Using UPET with PET-OMat-S, we search for the biaxial strain in the (001) plane at which the volume per atom of Ta3CrMo2N6 (C2/m) equals 10.094 Å³ within 0.020 Å³. The set of available settings is limited to -2.25, -1.5, -0.75 and 0 %.

The first calculation is made at −1.5 % and gives 10.000 Å³. The current value is too low, and stretching a crystal usually gives it more volume. This points towards −0.75 %, where the result is 10.103 Å³. This result is close enough to the target, so no further runs are needed. Interpolated between the runs, the value of exactly 10.094 Å³ lies at about −0.816 %.